The aim here is to find the biaxial strain in the (10-10) plane at which the volume per atom of ZnS (P6_3mc) comes to 19.76 Å³, within 0.03 Å³. Each step is a Stillinger-Weber calculation run in LAMMPS. Since calculations could be done at -2, -1, 0, +1 and +2 % only, the question must be answered among these values.

At −1 %, the starting point, the result is 19.60 Å³.

The value so far is too low. Since stretching a crystal usually gives it more volume, the next setting to try is 0 %, which gives 19.75 Å³. That is close enough to 19.76 Å³, and the search stops after two runs.